We want the biaxial strain in the (001) plane that brings the mean nearest-neighbour distance of SrLi2Ga2 (I4/mmm) to 2.7132 Å, to within 0.0010 Å. Calculations with PBEsol in GPAW are used to find it. Calculations are available only at the following settings: 0, +1, +2 and +3 %.

Our first setting is 0 %. The result is 2.7049 Å. The next run uses +2 %. It was chosen because the value so far is too low and because stretching a crystal usually moves its atoms apart. The result is 2.7211 Å. From a straight line through the last two points, the target should lie near +1.0 %. The nearest setting we can use is +1 %, and it gives 2.7127 Å. Since this is close enough to 2.7132 Å, within the tolerance, no further runs are needed. The search took three runs in total.